This section determines, by calculation with B3LYP in the unnamed code, the biaxial strain in the (001) plane that gives Ba2HfTiO6 (Fm-3m) a minimum direct gap of 4.258 eV to within 0.010 eV. All calculations use structures relaxed beforehand with PBEsol. At settings other than 0, +0.8, +1.6 and +2.4 %, no runs could be done.

A first run is made at 0 %. It gives 4.333 eV. Since the search began at an end of the range and the result there is too high, only one side of the range is left to examine. The calculation at +1.6 % gives 4.190 eV. Drawing a straight line through the two most recent results gives an estimate of about +0.84 %. At the nearest available setting, +0.8 %, the value is 4.262 eV. This result is close enough to the target of 4.258 eV, so the search stops here, after three runs in total.